Here the candidates are 8 crystals of space group Pm, and the target is a minimum direct gap of 3.321 eV within 0.100 eV. We compute it with HSE06 in VASP for one crystal at a time. Before the calculations, all structures were relaxed with a different method, PBE. For each candidate we already have the mean atomic mass, which is shown here.

<table>
<tr><th>candidate</th><th>mean atomic mass (u)</th></tr>
<tr><td>ScIn2BN4</td><td>42.7</td></tr>
<tr><td>Al8As7P</td><td>48.2</td></tr>
<tr><td>Y4Sc2GaInN8</td><td>46.4</td></tr>
<tr><td>ZrHfTi2O8</td><td>41.1</td></tr>
<tr><td>ZrHf2Pb3O9</td><td>80.9</td></tr>
<tr><td>Ga8As7P</td><td>69.6</td></tr>
<tr><td>GaAl3N4</td><td>25.8</td></tr>
<tr><td>In8As7P</td><td>92.1</td></tr>
</table>

Among crystals of space group Pm, a higher mean atomic mass has so far mostly gone with a smaller minimum direct gap. This guides the choice of the next candidate.

Our first candidate, ScIn2BN4, gives 1.887 eV. The result is below target, so GaAl3N4, with a lower mean atomic mass of 25.8 u, is next. It gives 4.740 eV. A straight line through the last two results puts the target at a mean atomic mass of about 34.2 u. Of the crystals left, ZrHfTi2O8 comes nearest (41.1 u), and it gives 4.497 eV. At this point the search has to stop. We were aiming for 3.321 eV, and the rule we followed, together with what the calculations gave, narrows the mean atomic mass to between 41.1 u and 42.7 u. No untried candidate sits in that interval. Of all three runs, the one for ZrHfTi2O8 came nearest, at 4.497 eV.